The maximum zone-centre vibration frequency of ZnTe (zinc blende) depends on the share of Te replaced by Se, and the task is to find the setting at which it equals 212.7 cm⁻¹ within 2.0 cm⁻¹. All calculations use PBEsol in the unnamed code. For this question, the available settings are 0, 25, 50, 75 and 100 %. Runs at any setting in between cannot be made.

The first calculation, at 0 %, gives 181.1 cm⁻¹. With the first run at an extreme setting and its value too low, all remaining choices lay on one side. Of these, 50 % was taken next. Its result was 197.4 cm⁻¹.

Drawing a straight line through the last two runs places the target near 97 %. The closest setting that can be used is 100 %, and there the result is 213.6 cm⁻¹. The value now agrees with the target of 212.7 cm⁻¹ within the tolerance, and the search is complete after three runs.